# Searching crystals that contain ruthenium for a target net spin moment per atom

The aim is to find, among 11 crystals that contain ruthenium, one whose net spin moment per atom comes to 0.605 μB, within 0.040 μB. I ran PBEsol in SIESTA 5.4.2 for one candidate at a time. All structures come from an earlier relaxation with PBE, and I used them as they were. For reference, this table shows the density of states near the Fermi level of each candidate from earlier calculations.

```
candidate                  DOS within 0.2 eV of the Fermi level (states/eV per atom)
Co3RuSi3Ge (R3)                                                                0.602
BaRuO3 (cubic perovskite)                                                      0.595
Sr2HfRuO6 (I4/m)                                                               0.280
CoNiRu (P3m1)                                                                  1.459
Na2CoRuO4 (C2/m)                                                               0.690
TaNbMn2Ru4 (R-3m)                                                              0.746
GaNi2Ru (Heusler)                                                              1.486
FeNi4Ru3 (R-3m)                                                                1.453
Co4CuRu (C2/m)                                                                 1.278
RuSnPb2O6 (P4/mmm)                                                             0.376
La2AlRuO6 (P4/mmm)                                                             0.319
```

The choice of candidates follows earlier results for crystals that contain ruthenium: there, those whose density of states near the Fermi level is higher mostly have a net spin moment per atom that is larger as well. First I calculated BaRuO3 and got 0.335 μB. That is too low, so I moved to a crystal with a higher density of states near the Fermi level: TaNbMn2Ru4, at 0.746 states/eV per atom. It gave 1.018 μB. The last two results place the target at a density of states near the Fermi level of about 0.655 states/eV per atom on a straight line. Nearest among the remaining crystals is Na2CoRuO4 (0.690 states/eV per atom), which gave 0.592 μB. This crystal is the one I was looking for, so the search ends here.